To find out which pressure gives MgGeO3 (R-3) a mean nearest-neighbour distance of 1.868 Å, within 0.002 Å, we carry out a series of PET-OMAD-S calculations in UPET 0.3.1. Calculations are available only at the following settings: 0, 4, 8 and 12 GPa.

At 0 GPa, the first run gives 1.902 Å. The value so far is too high. Since pressure usually brings the atoms closer together, the next setting to try is 8 GPa, which gives 1.879 Å. Following a straight line through the previous two results leads to about 11.8 GPa, so the next run is at 12 GPa. It gives 1.869 Å. With that, the target is met within the tolerance, and the search ends.